### Finding the pressure at which BP (zinc blende) has the wanted minimum direct gap

Using G0W0@PBE in VASP, we search for the pressure that brings the minimum direct gap of BP (zinc blende) to 4.41 eV, accepting any result within 0.01 eV. We did not relax the structures with the same method. They had been relaxed with PBEsol before these calculations. The calculations can be done at 0, 5, 10 and 20 GPa and at no other settings.

Our first calculation was done at 0 GPa. It gives 4.33 eV. The first run already used the setting at the end of the range, and its value came out too low. Only settings on one side remain, so the next run used 10 GPa, which gave 4.41 eV. That meets the target of 4.41 eV within the tolerance, which ends the search after two runs.